## Screening films with (010) faces for a target work function

There are 13 films with (010) faces. We need one with a work function of 4.73 eV within 0.05 eV. Each candidate is run separately with PBEsol in VASP 6.6.1.

Earlier runs already give the mean nearest-neighbour distance for all candidates. See the table.

| candidate | crystal structure | film | mean nearest-neighbour distance (Å) |
|---|---|---|---|
| FeMo(010) | Cmme | 4.2 Å | 2.41 |
| RuWMo(010) | – | 9 Å, Ru at the surface | 2.59 |
| Zr2GaBi(010) | Amm2 | 5.9 Å | 2.79 |
| LaAu(010) | Cmcm | 11.4 Å | 3.09 |
| Al6SbAsP4(010) | Cm | 6.0 Å | 2.38 |
| CoNiCu(010) | Imm2 | 8.8 Å | 2.41 |
| PdPtSi2(010) | Pmn2_1 | 11.1 Å | 2.41 |
| Ag2W3(010) | Fmmm | 4.4 Å | 2.62 |
| NiPtSiGe(010) | Pmc2_1 | 5.9 Å | 2.32 |
| TaNbP2(010) | Pc | 4.7 Å | 2.48 |
| CuAg2Sn(010) | P2_1/m | 6.9 Å | 2.73 |
| VRuO4(010) | P2_1/c | 7.2 Å | 1.84 |
| RuWP2(010) | Pmn2_1 | 17.4 Å | 2.41 |

Earlier results on films with (010) faces are used here. In that group, the work function is mostly smaller where the mean nearest-neighbour distance is larger. Start: CoNiCu(010), with a work function of 4.93 eV. Too high. We choose TaNbP2(010), with a larger mean nearest-neighbour distance of 2.48 Å. It gives 4.75 eV. That matches the target of 4.73 eV. This is the crystal sought.